The search covers 11 crystals that contain potassium. Its aim is a Debye temperature of 276.99 K, within 20.00 K. Each step is one calculation with MACE-MPA-0 in MACE 0.3.16. Earlier calculations provide the volume per atom for all candidates. The table gives them.

```
candidate   structure  volume per atom (Å³)
K2MgO2           Immm                 18.68
K4SeS4          P-43m                 31.82
KLaTi2O6        Fm-3m                 12.09
KYHf2O6        P4/mmm                 13.71
RbKSn2O3         R-3m                 24.52
Rb3K3Bi2        P-6m2                 49.76
KScTi2O6        Fm-3m                 11.52
Rb3KSn2I12         P1                 45.98
KGa9Co2        P6/mmm                 18.03
KYNb2O6        P4/mmm                 13.24
KNbO3             R3m                 13.72
```

For crystals that contain potassium, the volume per atom and the Debye temperature tend to move in opposite directions. A larger volume per atom usually means a lower Debye temperature. The search uses this pattern.

1. The calculation for KYNb2O6 comes first. Its Debye temperature is 497.95 K.
2. The target is lower. Hence RbKSn2O3 is tried, whose volume per atom is larger at 24.52 Å³. Its value is 227.50 K.
3. If the last two results are joined by a straight line, the target corresponds to a volume per atom of roughly 22.46 Å³. Among those not yet calculated, K2MgO2 (18.68 Å³) is nearest, and the result is 279.86 K.

This is the crystal sought. The search stops after three runs.